Target: a density of 5.76 g/cm³, within 0.30 g/cm³. The candidates are 11 crystals of two elements. We run LAK calculations in VASP 6.6.1, one crystal after another.

Each candidate comes with a known mean atomic mass, shown here.

| candidate | structure | mean atomic mass (u) |
|---|---|---|
| GaP | wurtzite | 50 |
| HfCo | CsCl type | 119 |
| PbSe | rock salt | 143 |
| TlSn | P4/mmm | 162 |
| HfOs | CsCl type | 184 |
| PdGe | CsCl type | 90 |
| Ti3In | Fm-3m | 65 |
| TiSe | zinc blende | 63 |
| NiTc | WC type | 78 |
| TaCo3 | Cu3Au type | 89 |
| ZrO | P4/mmm | 54 |

We pick candidates using earlier results for crystals of two elements. In that group, mean atomic masses and densities mostly rise together. The first candidate is HfOs. Its density comes out as 17.46 g/cm³. Too high. We move to a lower mean atomic mass and try GaP (50 u). The result is 3.98 g/cm³. A straight line through the last two points hits the target near a mean atomic mass of 68 u. The best remaining match is Ti3In, at 65 u. Its result is 5.69 g/cm³. The result is close enough to the target. So this crystal is the one we wanted.